From a set of 10 crystals of space group P4/mmm that contain ruthenium, a crystal with a density of states near the Fermi level of 0.54 states/eV per atom is sought, with a tolerance of 0.04 states/eV per atom. The density of states near the Fermi level is computed for one candidate at a time using LDA (VWN) in FLEUR. Prior to these calculations, all structures were relaxed with PBEsol. Each candidate is listed below together with its mean atomic mass, which is already known.

| candidate | mean atomic mass (u) |
|---|---|
| PdRu | 103.7 |
| FeRu6Sb | 98.0 |
| Ba2NbRuO6 | 56.5 |
| CoRu | 80.0 |
| CoRuSi2 | 54.0 |
| NbCo2Ru | 78.0 |
| NiRu | 79.9 |
| Al2NiRu | 53.4 |
| Al2CoRu | 53.5 |
| Cr2FeRuN | 55.0 |

Among crystals of space group P4/mmm that contain ruthenium, a higher mean atomic mass has mostly been found together with a higher density of states near the Fermi level in earlier results, and the search is directed accordingly.

For CoRu, the first crystal considered, the calculation gives 1.46 states/eV per atom.

This is too high, so a crystal with a lower mean atomic mass is chosen next: Al2CoRu, with a mean atomic mass of 53.5 u. It gives 0.55 states/eV per atom.

The value agrees with the target of 0.54 states/eV per atom within the tolerance, so this crystal is the one being looked for.